Finding the strain along the line at right angles to a shortest lattice vector under uniaxial stress that gives ZrHfO4 (single layer) a chosen mean nearest-neighbour distance

We want to find the strain along the line at right angles to a shortest lattice vector under uniaxial stress at which ZrHfO4 (single layer) has a mean nearest-neighbour distance of 2.097 Å, give or take 0.001 Å. To do so, we run calculations with PBEsol in VASP. It helps to keep in mind that the calculations cover just -1, 0, +1 and +2 %, and nothing beyond these settings.

A first calculation at 0 % yields 2.089 Å.

With the current result too low, physics offers a clear hint: stretching a crystal usually moves its atoms apart. Following that hint, the search moves to +2 %, which gives 2.097 Å.

This result is within the tolerance, which brings the search to an end.